### Selection by maximum zone-centre phonon frequency without LO shift within crystals that contain indium

This section reports on a search among 11 crystals that contain indium for one with a maximum zone-centre phonon frequency without LO shift of 171 cm⁻¹, with a tolerance of 20 cm⁻¹. Each candidate is calculated in turn with PBEsol in VASP.

The table below records the mean nearest-neighbour distance of the candidates, taken from earlier calculations.

| candidate | mean nearest-neighbour distance (Å) |
|---|---|
| AlInO2 (P6_3/mmc) | 2.013 |
| InAlSb2 (P3m1) | 2.721 |
| Sc2Al3InN6 (P31m) | 1.944 |
| YScGaInN4 (P2/m) | 2.211 |
| YScIn2N4 (Pmmm) | 2.299 |
| InAg (P4/mmm) | 3.016 |
| KIn2TlC2 (P-6m2) | 2.550 |
| In2Ag (I4/mcm) | 2.898 |
| AlIn3As4 (P-4m2) | 2.574 |
| In2H2C (I-4m2) | 2.030 |
| CaAlInTe2S2 (C2) | 2.456 |

Earlier results for crystals that contain indium show that those with a larger mean nearest-neighbour distance mostly have a lower maximum zone-centre phonon frequency without LO shift, and this guides the choice of candidates. The search started from InAg, for which the calculated maximum zone-centre phonon frequency without LO shift is 127 cm⁻¹. Since the value falls short of the target, the next candidate was chosen with a smaller mean nearest-neighbour distance. This is In2Ag, at 2.898 Å, and the result was 173 cm⁻¹. This crystal is therefore the one sought, and the search is concluded after two runs.